## ZrHf3Ti2N6 (Pm): biaxial strain in the (001) plane required for a given density

Task: find the biaxial strain in the (001) plane that brings the density of ZrHf3Ti2N6 (Pm) to 10.026 g/cm³ (tolerance 0.020 g/cm³). Method: PBE, program: VASP 6.6.1. Runs can be carried out at -1.5, -0.75, 0, +0.75 and +1.5 % and at no other setting.

First run: +1.5 %, result 9.848 g/cm³.

The value so far is too low. Since stretching a crystal usually lowers its density, the next run uses 0 %. It gives 10.026 g/cm³.

The result lies within the tolerance, and the search stops here, after two runs.